## Finding the biaxial strain in the (0001) plane that gives Ta2W2MoN5 (P3m1) the wanted mean nearest-neighbour distance

The question is at which biaxial strain in the (0001) plane the mean nearest-neighbour distance of Ta2W2MoN5 (P3m1) reaches 2.1803 Å, within 0.0010 Å. We answer it with PET-MAD-S 1.6 calculations in UPET. The set of possible runs is limited to 0, +0.8, +1.6 and +2.4 %.

The first run, at 0 %, gives 2.1749 Å.

The current value is too low. It is known that stretching a crystal usually moves its atoms apart. Following that, the next setting is +0.8 %, with a result of 2.1810 Å. That is within the tolerance, so the search ends here, after two runs.